Finding the biaxial strain in the (0001) plane that gives BaNa2MgP2O8 (P-3) a target minimum direct gap

For BaNa2MgP2O8 (P-3), we search for the biaxial strain in the (0001) plane that gives a minimum direct gap of 5.662 eV within 0.007 eV, using revPBE in GPAW. A prior relaxation with PBE provides the crystal structures for these calculations. A run is possible at -2.25, -1.5, -0.75 and 0 %, and at no setting in between or beyond.

A first run at 0 % returns 5.515 eV. A value that is too low at the outermost setting leaves only one direction open. The search therefore tries -0.75 % next and obtains 5.572 eV.

A straight line through the two latest runs hits the target at roughly -1.93 %. At -2.25 %, the nearest available setting, the result is 5.664 eV. The result is close enough to the target, and no further run is needed.